Which biaxial strain in the (0001) plane gives YAlO3 (R-3c) a minimum direct gap of 5.127 eV, within 0.008 eV? This is found by calculation, with PBEsol in VASP. No setting other than -0.5, 0, +0.5 and +1 % can be run.

The first run, at +0.5 %, gives 5.028 eV. The value is below the target. With only one run the direction is unclear, so 0 % is tried next, giving 5.081 eV. Drawing a straight line through the last two results puts the target near −0.43 %. At −0.5 %, the nearest available, the value is 5.123 eV. That meets the target: at −0.5 % the value is 5.123 eV, against 5.127 eV, after three runs.